Sought: the biaxial strain in the (010) plane that brings the density of W6Mo (Fmmm) to 17.83 g/cm³, within 0.04 g/cm³. Each run uses PET-OMat-S in UPET. Only the settings -2, -1, 0, +1 and +2 % are available for calculation, and no values in between can be run.

At 0 %, the first calculation gives 17.65 g/cm³.

It is known that stretching a crystal usually lowers its density. Because the current value is too low, the next run used -1 % and obtained 17.86 g/cm³. Since the result is within the tolerance, the search ends.